Identifying a crystal with a chosen maximum gap near the Fermi level among bismuth-doped crystals

Among 15 bismuth-doped crystals, the aim is a maximum gap near the Fermi level of 0.740 eV (tolerance 0.060 eV). Candidates are calculated one by one using r2SCAN in VASP. Below, each candidate is given with its change in volume per atom from prior calculations.

| candidate | crystal structure | defect | change in volume (%) |
|---|---|---|---|
| Ge2SnTe3 | Cm | Bi-doped, cell of 24 atoms | -0.588 |
| Si3GeO8 | Cmmm | Bi-doped, cell of 24 atoms | 22.475 |
| Mg2Si2AsP3 | C2 | Bi-doped, cell of 64 atoms | 0.993 |
| Si | Cmcm | Bi-doped, cell of 60 atoms | 1.108 |
| Zn4GeSnO8 | F-43m | Bi-doped, cell of 28 atoms | 7.844 |
| SnSeS | I4_1md | Bi-doped, cell of 24 atoms | 1.772 |
| SiGe3Sn2N8 | Pm | Bi-doped, cell of 28 atoms | 1.658 |
| PbSe | rock salt | Bi-doped, cell of 32 atoms | -0.255 |
| SiS2 | P2_1/c | Bi-doped, cell of 36 atoms | 3.896 |
| YHSe | P-6m2 | Bi-doped, cell of 24 atoms | 3.119 |
| Rb2PtCl4 | P4/mmm | Bi-doped, cell of 28 atoms | 2.404 |
| Rb2MnF4 | I4/mmm | Bi-doped, cell of 28 atoms | 7.545 |
| Si2Ge | C2/m | Bi-doped, cell of 24 atoms | 2.560 |
| TiSn3SeS7 | Cm | Bi-doped, cell of 24 atoms | 1.990 |
| Ga3AlAs4 | P3m1 | Bi-doped, cell of 32 atoms | 2.179 |

The choice of the next candidate follows a trend seen in earlier results for bismuth-doped crystals: a larger change in volume per atom mostly accompanies a larger maximum gap near the Fermi level.

The first candidate is Bi-doped SnSeS, with a maximum gap near the Fermi level of 0.342 eV.

The result falls short of the target. We turn to Bi-doped SiS2, whose change in volume per atom is larger at 3.896 %, and obtain 1.959 eV.

Drawing a straight line through the last two results suggests a change in volume per atom near 2.295 %. The nearest remaining candidate is Bi-doped Rb2PtCl4 (2.404 %), giving 1.303 eV.

To lower the result, the search moves to a smaller change in volume per atom with Bi-doped TiSn3SeS7 (1.990 %), which gives 0.440 eV.

The value is too low. Next comes Bi-doped Ga3AlAs4, with a larger change in volume per atom of 2.179 %, giving 0.716 eV.

The search concludes with this crystal, which matches the target.